Goal: among 13 crystals of space group P3m1, find one whose maximum zone-centre phonon frequency without LO shift is 436 cm⁻¹, allowing 20 cm⁻¹ either way. We run PET-OMAD-S in UPET for one candidate at a time. Here is the bulk modulus of each candidate, taken from earlier calculations.

```
candidate,bulk modulus (GPa)
GaInAs2N4,124
ZrVWC3,285
In3Sb2P,46
ZnCd3TeSe3,50
Al2InSbP2,64
Al2B6AsP7,126
Zr2Ta2CN,180
ZrTa4WC6,299
HfV2CN2,274
Zn2HgTe2Se,49
Si2Sn,65
AlWAsC,146
Pb3TeSeS,48
```

For crystals of space group P3m1, earlier results suggest that the bulk modulus and the maximum zone-centre phonon frequency without LO shift tend to rise together: a higher bulk modulus mostly means a higher maximum zone-centre phonon frequency without LO shift. That guides which candidate to try.

We start with ZrVWC3, which gives 700 cm⁻¹. Too high, so the next candidate should have a lower bulk modulus. We take Zr2Ta2CN (180 GPa) and get 610 cm⁻¹. To bring the value down, we choose a crystal with a lower bulk modulus, namely GaInAs2N4 (124 GPa). The result is 578 cm⁻¹. The result is above the target, so we move to a lower bulk modulus and try Al2InSbP2, at 64 GPa. It gives 408 cm⁻¹. A linear estimate from the last two results points to a bulk modulus of roughly 74 GPa. The closest remaining candidate is Si2Sn, at 65 GPa, which gives 447 cm⁻¹. This is close enough to the target of 436 cm⁻¹, so the search ends with this crystal after five runs.